Problem: find the biaxial strain in the (001) plane at which the mean nearest-neighbour distance of Ni3PtSi4 (Pm) reaches 2.3166 Å within 0.0004 Å. The mean nearest-neighbour distance is calculated with PET-OMat-S in UPET 0.3.1. Runs can be performed at -2.4, -1.6, -0.8 and 0 %, and at no other setting.

Starting at 0 %, the result is 2.3250 Å. The current result is too high, and stretching a crystal usually moves its atoms apart. The search therefore moves to -0.8 %. Result: 2.3220 Å. A straight line through the two most recent runs puts the target at roughly -2.24 %. The next run uses -2.4 %, the closest possible setting, and yields 2.3166 Å. The result lies within the tolerance, so the search ends here.